At which strain along [0001] under uniaxial stress does the band gap of AlB2AsP2 (P3m1) come to 0.46 eV, within 0.02 eV? PBE calculations in GPAW 26.7.0 were used to find out. The calculations could be set up at -1.2, 0, +1.2 and +2.4 % and at no other settings.

Run one was done at 0 % and gave 0.57 eV.
Too high. A further run at +1.2 % was made to establish the direction and returned 0.46 eV.
The tolerance was met, and the search ended here.